I sought the biaxial strain in the (100) plane at which the mean nearest-neighbour distance of LiC (Immm) reaches 1.722 Å within 0.002 Å, using PBE calculations in VASP. Calculations can be carried out only at the following settings: -2.25, -1.5, -0.75 and 0 %.

I began at −2.25 % and obtained 1.700 Å. The value obtained so far was too low. Since stretching a crystal usually moves its atoms apart, I chose −0.75 % as the next setting, which gave 1.718 Å. The result approached the target but did not reach it. Going on to 0 % gave 1.727 Å. For the adjacent settings −0.75 % and 0 %, the results enclose 1.722 Å but remain outside the tolerance. I found the closest agreement for −0.75 %, with 1.718 Å. Linear interpolation between −0.75 % and 0 % suggests that the target corresponds to about −0.42 %.

For reference, I give every run in the following table, in the order in which it was performed.

<table>
<tr><th>strain (%)</th><th>mean nearest-neighbour distance (Å)</th></tr>
<tr><td>−2.25</td><td>1.700</td></tr>
<tr><td>−0.75</td><td>1.718</td></tr>
<tr><td>0</td><td>1.727</td></tr>
</table>